TeSe5 (C2): mean nearest-neighbour distance against pressure

We seek the pressure at which TeSe5 (C2) has a mean nearest-neighbour distance of 2.4953 Å, to within 0.0020 Å. The mean nearest-neighbour distance is calculated with PBE using CP2K 2026.2. Consider only 0, 1.5, 3 and 4.5 GPa, since runs at any other setting are not possible here.

A first calculation at 0 GPa gives 2.4729 Å. The first value is too low, and it was obtained at an end of the range. Only one direction is left. Setting 3 GPa gives 2.5106 Å. The line through the two most recent results meets the target at roughly 1.8 GPa. Rounded to an available setting, this is 1.5 GPa, giving 2.4967 Å. Since this agrees with the target 2.4953 Å within the tolerance, the search stops here.

For reference, every run is collected in the following table, in order of execution.

| pressure (GPa) | mean nearest-neighbour distance (Å) |
|---|---|
| 0 | 2.4729 |
| 3 | 2.5106 |
| 1.5 | 2.4967 |